Which of 14 films with (11-20) faces reaches an ionisation energy of 4.67 eV, within 0.06 eV? To answer this, the ionisation energy is computed with PBE in the unnamed plane-wave code for one candidate at a time.

For each candidate, the band gap is known from previous calculations. The values are as follows.

| candidate | crystal structure | film | band gap (eV) |
|---|---|---|---|
| BaSb2O6(11-20) | P-31m | 10.8 Å | 2.217 |
| Cd4SeS3(11-20) | P3m1 | 10.6 Å | 1.552 |
| AlBiO3(11-20) | R3c | 5.4 Å | 2.470 |
| AlN(11-20) | P6_3/mmc | 9.9 Å | 1.983 |
| CdSe(11-20) | NiAs type | 6.1 Å | 1.045 |
| Cd3TeS2(11-20) | P-3m1 | 4.0 Å | 2.007 |
| Mg2Zn8S5O5(11-20) | – | 8 Å, O at the surface | 1.729 |
| La2AlFeO6(11-20) | R-3 | 8.3 Å | 0.296 |
| AlGaCu2O4(11-20) | P-3m1 | 7.4 Å | 0.872 |
| Cs2O(11-20) | R-3m | 8.5 Å | 0.616 |
| Al2TeC(11-20) | R3m | 9.0 Å | 0.489 |
| Cd2Hg2Te3Se(11-20) | R3m | 9.3 Å | 0.910 |
| In4CdAs4S(11-20) | R3m | 6.5 Å | 0.747 |
| Cd5SeS4(11-20) | R3m | 6.3 Å | 1.681 |

In earlier results for films with (11-20) faces, crystals whose band gap is larger mostly have an ionisation energy that is higher, which serves as a guide for the selection.

The first candidate is Cd2Hg2Te3Se(11-20), whose ionisation energy comes out as 5.23 eV.

With the last result too high, Cs2O(11-20) is chosen next for its smaller band gap of 0.616 eV. Its calculation gives 2.04 eV.

Following a straight line through the previous two results, the target should lie at a band gap near 0.858 eV. Of the crystals not yet calculated, AlGaCu2O4(11-20) (0.872 eV) is closest, giving 4.73 eV.

This crystal is therefore the one the search was looking for, and the search ends after three runs.